## Matching a wanted mean nearest-neighbour distance across crystals of four elements

Which of 13 crystals of four elements has a mean nearest-neighbour distance of 2.087 Å, within 0.030 Å? The mean nearest-neighbour distance is calculated with PET-OMat-S in UPET, one candidate at a time. The table below lists the mean atomic mass of every candidate, known beforehand.

| candidate | mean atomic mass (u) |
|---|---|
| TiTa4VC4 (C2/m) | 87 |
| HfTi2RuO8 (P2) | 42 |
| TiTa4Al18W (Cmmm) | 60 |
| HfZnFe2O6 (R3) | 45 |
| Ti2NbMoN4 (P4/mmm) | 43 |
| MnCuTeSe (R3m) | 81 |
| TiTaAl4Co6 (Pmm2) | 58 |
| BeCd2PbSe4 (Pmm2) | 95 |
| AlBSbAs (Pmm2) | 59 |
| LaMgAlAu (F-43m) | 97 |
| Al3GaIn2Sb6 (P3m1) | 93 |
| Zr2VMn4W (R-3m) | 80 |
| BaSr2Sn3O9 (P-3m1) | 54 |

Earlier results hold a useful trend for crystals of four elements. Their mean nearest-neighbour distances mostly rise with their mean atomic masses, so a higher mean atomic mass points to a larger mean nearest-neighbour distance, and this guides the choice.

Starting with AlBSbAs, the mean nearest-neighbour distance comes out as 2.311 Å. This is too high, so the next candidate has a lower mean atomic mass: HfZnFe2O6, at 45 u. It gives 2.003 Å. Linear estimate for the mean atomic mass: about 49 u. The nearest remaining candidate, BaSr2Sn3O9 at 54 u, gives 2.227 Å. Outcome of the search: no crystal found. The guiding rule, applied to the data collected, narrows the mean atomic mass of the wanted crystal to the range from 45 u to 54 u. No candidate left untried has a mean atomic mass inside it. Closest so far: HfZnFe2O6, at 2.003 Å.